Tuning the density of In4Ag5Sn (Cm) by biaxial strain in the (010) plane

Goal: a density of 8.590 g/cm³ (within 0.010 g/cm³) for In4Ag5Sn (Cm), reached by changing the biaxial strain in the (010) plane. Calculations were done with PET-MAD-S 1.6 in UPET. Runs were only possible at -2, -1, 0, +1 and +2 %.

A first run was made at 0 % and gave 8.662 g/cm³. Because stretching a crystal usually lowers its density and the last result was too high, the next setting followed directly: +1 %. Its run gave 8.595 g/cm³. With that, the target was met and the search was closed.